Goal: find a crystal among 11 crystals of three elements with a volume per atom of 14.247 Å³ ± 0.700 Å³. Each candidate gets its own AM05 run in VASP.

Known mean atomic mass for all candidates:

| candidate | structure | mean atomic mass (u) |
|---|---|---|
| Ti4CN3 | Cmmm | 30.69 |
| W2Si3Ge | Amm2 | 87.43 |
| In2AsP | P-4m2 | 83.88 |
| Ba2GeO4 | I4/mmm | 58.76 |
| BNO2 | Pmm2 | 14.20 |
| Sc2CuAg | Heusler | 65.33 |
| Cs2WCl6 | Fm-3m | 73.60 |
| HfGeO4 | I-4m2 | 52.52 |
| ScGaN2 | R-3m | 35.67 |
| Nb6AlGa | Pm-3 | 81.77 |
| Ga3AlAs4 | P-43m | 66.98 |

Past results on crystals of three elements point one way. A higher mean atomic mass usually comes with a larger volume per atom, and that helps decide what to try.

First candidate: Sc2CuAg. Its volume per atom comes out at 18.133 Å³. Too high. Going to a lower mean atomic mass, I picked HfGeO4 (52.52 u), which gives 12.356 Å³. A linear estimate from the two most recent results suggests a mean atomic mass of approximately 56.71 u. The nearest remaining candidate is Ba2GeO4, with 58.76 u, which yields 14.707 Å³. That is the one. Finished after three runs.